This part looks for the biaxial strain in the (001) plane that gives NiPdSi2 (P2_1/m) a volume per atom of 13.13 Å³, within 0.03 Å³. All runs use PBEsol in VASP. Calculations are only available at the following settings: -1.5, -0.75, 0, +0.75 and +1.5 %.

The starting point is +1.5 %, with a result of 13.52 Å³. With the value too high at this point, the physics helps: stretching a crystal usually gives it more volume. Following that, the next setting is +0.75 %, which gave 13.39 Å³. A linear estimate based on the last two runs gives about -0.75 %. The closest available choice is -0.75 %, which yields 13.14 Å³. With that, the result is within the tolerance and the search is done.